Search over 13 crystals that contain lutetium for a band gap of 1.32 eV, to within 0.20 eV. Calculations: PBE in VASP 6.6.1, one crystal at a time.

The candidates and their formation energies, known from earlier runs:

\begin{tabular}{lrr}
\hline
candidate & structure & formation energy (eV/atom) \\
\hline
LuFePt & Imma & -0.74 \\
LuAlO3 & R-3c & -3.32 \\
LuMn6Ge2Sn4 & P6/mmm & -0.22 \\
LuYSe2F2 & R-3m & -2.85 \\
LuAl2N3 & Immm & -1.20 \\
LuAlO3 & R32 & -3.21 \\
LuScBi2O6 & P3m1 & -2.22 \\
LuGaSn & Imma & -0.32 \\
Lu2Y2S5O & C2 & -2.23 \\
CsRbLu2Se4 & P1 & -1.69 \\
LaLuSe3 & P2\_1/m & -1.88 \\
LuNi5 & P6/mmm & -0.32 \\
Lu2ScIn9 & P-3m1 & -0.32 \\
\hline
\end{tabular}

Earlier results for crystals that contain lutetium show that those with a higher formation energy mostly have a smaller band gap. Used this to choose the next candidate. Run 1: LuMn6Ge2Sn4, with a band gap of 0.00 eV. That is below the target. Moved to a lower formation energy with LuAl2N3, at −1.20 eV/atom. Result: 1.42 eV. Match found: this is the crystal that was looked for. Search closed.